The runs below seek the share of As replaced by Sb at which As4P3I3 (single layer) has a mean nearest-neighbour distance of 2.6770 Å, within 0.0100 Å. All of them were carried out with PBE in VASP. The settings available for runs are 0, 25, 50, 75 and 100 %, and each run uses exactly one of them.

A first calculation at 25 % returns 2.5904 Å. This is too low, and a single run does not show which way to move, so a second run is made at 75 %, which gives 2.6801 Å.

As this lies within the tolerance of the target, the search ended at this point. If the runs are interpolated, exactly 2.6770 Å is expected at about 73.3 %.